# Setting the density of Pt4Si3Ge (Pm) by strain along [100] under uniaxial stress

Which strain along [100] under uniaxial stress gives Pt4Si3Ge (Pm) a density of 12.83 g/cm³? A deviation of up to 0.01 g/cm³ is accepted. The density is calculated with PBEsol in VASP. Only -2.4, -1.2, 0, +1.2 and +2.4 % are open to calculation.

A first calculation at 0 % gives 12.78 g/cm³. Current value: too low. Because stretching a crystal usually lowers its density, we move to -2.4 %. Result: 12.88 g/cm³. A straight line through the last two results points to -1.2 %. The nearest setting we can use is -1.2 %. It gives 12.83 g/cm³. This meets the target, 12.83 g/cm³, within the tolerance. The search took three runs.

All runs described above appear below, in order.

| strain (%) | density (g/cm³) |
|---|---|
| 0 | 12.78 |
| -2.4 | 12.88 |
| -1.2 | 12.83 |